The aim was to find the pressure for which the mean nearest-neighbour distance of Cu2O (Pn-3m) equals 1.815 Å within 0.003 Å. All runs used rigid-ion Morse in LAMMPS. Calculations are available only at the following settings: 0, 4, 8 and 16 GPa.

We began at 0 GPa, which yields 1.849 Å. Because pressure usually brings the atoms closer together, a value that is too high indicates on which side the target lies. The next run was therefore made at 8 GPa and yielded 1.813 Å. This lies within the tolerance of the target value, and the search therefore stops here. Interpolated between the runs, exactly 1.815 Å would be attained at roughly 7.56 GPa.